The task is to find a crystal with a band gap of 3.599 eV, within 0.200 eV. There are 12 crystals that contain oxygen to choose from. We calculate them one by one with optB86b-vdW in VASP. We start from the mean atomic mass, which is known for all candidates:

```
candidate                  mean atomic mass (u)
CaO (rock salt)                            28.0
Ba2RuBO6 (Fm-3m)                           48.3
CdBiClO2 (P2_1/m)                          77.8
KNbO3 (R-3)                                36.0
WO3 (P6/mmm)                               58.0
SrNb2PbO6 (P4/mmm)                         57.7
SiGePb2O8 (Cmm2)                           53.6
KNbO3 (R3m)                                36.0
LiNbO3 (R-3)                               29.6
Hf3SnO8 (I-42m)                            65.2
SrZrO3 (cubic perovskite)                  45.4
NaNbO3 (R-3)                               32.8
```

The mean atomic mass helps us here. In earlier results for crystals that contain oxygen, crystals with a higher mean atomic mass mostly had a smaller band gap.

Our first choice is SiGePb2O8. The calculated band gap is 0.000 eV. Too low. We need a lower mean atomic mass, so we take CaO (28.0 u). It gives 3.632 eV. With this crystal the search is complete.